Which of 16 crystals of space group C222 has a volume per atom of 27.8 Å³ within 0.6 Å³? Candidates are calculated one after the other with PBE in VASP 6.6.1.

The table below gives the mean atomic mass for each candidate.

| candidate | mean atomic mass (u) |
|---|---|
| Ti2WMoSi8 | 50.0 |
| Zr2HfTiS8 | 55.4 |
| Ta2MoSi6 | 69.6 |
| Zr2WMoSi8 | 57.2 |
| Hf2WMoSi8 | 71.8 |
| Ga2In4As4PN | 78.6 |
| TaMo2Si6 | 60.2 |
| HfTi3Si8 | 45.6 |
| Hf2CoRu3Si4 | 83.1 |
| InAuSn8 | 126.1 |
| Ge2SnO6 | 40.0 |
| AuPdSn8 | 125.3 |
| TiSn3O8 | 44.3 |
| In8AuPd | 122.2 |
| Cd2HgTe3 | 134.7 |
| In3Ge2BiSe8 | 95.0 |

Earlier results show that volumes per atom of crystals of space group C222 mostly rise with their mean atomic masses. The choice of candidates follows this.

The first candidate is Ti2WMoSi8. Its volume per atom comes out as 13.9 Å³. Since the value is below the target, In8AuPd is chosen next for its higher mean atomic mass of 122.2 u. It yields 25.3 Å³. Below target. Next is Cd2HgTe3, with a higher mean atomic mass (134.7 u). Result: 36.4 Å³. The linear estimate is a mean atomic mass of about 125.0 u. Among the candidates not yet calculated, AuPdSn8 is closest with 125.3 u. It gives 25.6 Å³. A linear estimate from the last two results gives a mean atomic mass of roughly 127.2 u. The closest remaining candidate is InAuSn8 (126.1 u), with a result of 27.7 Å³. This is the required crystal. The search is complete after five runs.